Here is a search problem. For Hf4CN2 (I-4m2), at which biaxial strain in the (100) plane does the volume per atom come to 12.99 Å³ within 0.03 Å³? The runs use PET-MAD-S 1.6 in UPET 0.3.1. For this exercise, a calculation can be done at -2.4, -1.6, -0.8 and 0 %, but not in between or beyond these values.

At -0.8 %, the first calculation gives 13.33 Å³.
So far the result is too high. Here it helps that stretching a crystal usually gives it more volume. Following that, we move to -2.4 %, which gives 12.98 Å³.
That is within the tolerance of the target, so no further runs are needed.
Interpolated between the calculated points, the exact value of 12.99 Å³ falls near -2.354 %.